The share of Ag replaced by Cu needed for a set mean nearest-neighbour distance of BaAg2O2 (I4_1/amd)

Search over share of Ag replaced by Cu for BaAg2O2 (I4_1/amd), target mean nearest-neighbour distance 2.10 Å within 0.01 Å, using r2SCAN in VASP. Runs are possible only at 0, 25, 50, 75 and 100 %.

At 50 % the result is 2.03 Å. The result is too low. To find the direction, a run at 0 % follows: 2.18 Å. A straight line through the last two runs reaches the target near 27 %. The nearest available setting is 25 %, which gives 2.10 Å. This is within tolerance, and the search ends after three runs.